**Si2GeO6 (C222): minimum direct gap controlled by strain along [001] under uniaxial stress**

At what strain along [001] under uniaxial stress does Si2GeO6 (C222) have a minimum direct gap of 8.241 eV, within 0.010 eV? Calculations with GLLB-SC in GPAW 26.7.0 answer this. All structures were first relaxed with LDA. The data cover the settings -1.5, 0, +1.5 and +3 % and no others.

The first run, at 0 %, gives 8.320 eV. Since one run cannot show the direction, a second is made at -1.5 % after this high value. It returns 8.379 eV. A straight line through the last two runs reaches the target at about +2.0 %. The nearest available setting is +1.5 %, which gives 8.235 eV. That result meets the target of 8.241 eV within the tolerance, so no further runs are needed.